Minimum direct gap of PtS (P4_2/mmc) as a function of biaxial strain in the (001) plane

This record follows a search for the biaxial strain in the (001) plane that brings the minimum direct gap of PtS (P4_2/mmc) to 0.49 eV, within 0.01 eV. All runs used r2SCAN in VASP. Results can be looked up for the settings -4.5, -3, -1.5 and 0 %, but not for any intermediate setting.

At 0 %, the first run gives 0.69 eV. The first run was made at an extreme setting, and the result was above the target. Only one side of the range is left to try. With -3 % the value is 0.58 eV.

Drawing a straight line through the last two results, we expect the target at about -5.5 %. The run at -4.5 %, the nearest setting we can use, gives 0.48 eV. The result lies within the tolerance, and no further runs are needed.